Target: an ionisation energy of 6.8 eV, within 0.1 eV. Candidates: 11 sheets that contain chlorine. Each is calculated with HSE06 in VASP, one at a time. Relaxation of the structures was done earlier with PBE+D3(BJ), not with the method used here. The band gap of each candidate is known from earlier calculations:

```
candidate                                form  band gap (eV)
Mg2BrCl3                             2 layers            6.8
AlCl3                                3 layers            6.7
InAgCl4                          single layer            3.5
HfTiN2Cl2                            2 layers            2.2
Al2Cu2Bi2S3Cl8                       2 layers            2.3
ZrNCl                            single layer            2.9
LiBiCl4                              2 layers            3.8
YScCl6                           single layer            5.7
InClO                                2 layers            4.0
Bi2PICl2                             2 layers            1.6
CdCl2           parallel, Cl over a deeper Cl            5.2
```

The choice is guided by earlier results for sheets that contain chlorine. In these, the ionisation energy is mostly higher where the band gap is larger. YScCl6 is calculated first. The ionisation energy is 9.2 eV. To bring the value down, a crystal with a smaller band gap is chosen. This is HfTiN2Cl2 (2.2 eV), which gives 7.0 eV. The linear estimate for the band gap is about 1.9 eV. Bi2PICl2 comes closest among the remaining candidates, at 1.6 eV. Result: 5.5 eV. Result: none found. The search rule and the data collected place the band gap of the wanted crystal between 1.6 eV and 2.2 eV. Every candidate not yet tried lies outside this range. The closest value was HfTiN2Cl2's, at 7.0 eV.